## Searching crystals of three elements for a wanted mean nearest-neighbour distance

The question was which of these 11 crystals of three elements has a mean nearest-neighbour distance of 2.594 Å, give or take 0.030 Å. I ran the candidates one by one with PET-MAD-S 1.6 in UPET 0.3.1.

The mean atomic mass is already known for every candidate. Here it is:

```json
[
  {"candidate": "ZnSiCl6", "structure": "P3", "mean atomic mass (u)": 38.27},
  {"candidate": "TaMoC2", "structure": "P4/mmm", "mean atomic mass (u)": 75.23},
  {"candidate": "WTeO6", "structure": "P4/mbm", "mean atomic mass (u)": 50.93},
  {"candidate": "In3As2P", "structure": "Imm2", "mean atomic mass (u)": 87.55},
  {"candidate": "AlGa5As6", "structure": "Cm", "mean atomic mass (u)": 68.76},
  {"candidate": "Y4P2Se3", "structure": "P-6m2", "mean atomic mass (u)": 72.72},
  {"candidate": "Y2Sc3N5", "structure": "Immm", "mean atomic mass (u)": 38.27},
  {"candidate": "InBAs2", "structure": "R3m", "mean atomic mass (u)": 68.87},
  {"candidate": "ZrWO5", "structure": "Pmm2", "mean atomic mass (u)": 50.72},
  {"candidate": "Si3Ge3C", "structure": "Cm", "mean atomic mass (u)": 44.88},
  {"candidate": "TaTl3Se4", "structure": "I-43m", "mean atomic mass (u)": 138.75}
]
```

Among crystals of three elements, a higher mean atomic mass mostly goes with a larger mean nearest-neighbour distance. That guides the choice here.

First up was AlGa5As6. The result was 2.455 Å. That falls short. A crystal with a higher mean atomic mass should help, so I ran In3As2P, whose mean atomic mass is 87.55 u. It gave 2.586 Å. That matches 2.594 Å within the tolerance. This is the one. It took two runs.